Question: at which biaxial strain in its plane does the mean nearest-neighbour distance of Sb2TeSeS (single layer) reach 2.8362 Å, within 0.0020 Å? Calculations with LDA in Quantum ESPRESSO 7.5 are used to answer it. Only the settings 0, +1.5, +3 and +4.5 % are accessible to the calculations.

The search starts at 0 %, which gives 2.8243 Å. With the result too low, the search turns to the side indicated by physics: stretching a crystal usually moves its atoms apart. Accordingly, +3 % is run next and returns 2.8497 Å. A straight line through the two latest results gives about +1.4 %. The nearest setting that can be used is +1.5 %. It gives 2.8369 Å. The value is within the tolerance. The search ends.

The table that follows summarizes every run, in the order in which it was made.

```
strain (%)	mean nearest-neighbour distance (Å)
0	2.8243
3	2.8497
1.5	2.8369
```